We look for the share of In replaced by Al that brings the transverse speed of sound of In4BP5 (Cm) to 3.04 km/s (tolerance 0.09 km/s), calculating with SevenNet-0 in SevenNet 0.13.0. Keep in mind that runs are restricted to 25, 50, 75 and 100 %.

Run one is at 75 % and yields 3.30 km/s.

The value is above the target. To see which way the setting acts, we try 50 % and get 2.85 km/s. This search comes up empty. The results for 50 % and 75 %, which are next to each other, bracket 3.04 km/s, but neither is within the tolerance. 50 % gets closest, at 2.85 km/s. A straight line between them crosses the target at roughly 61 %.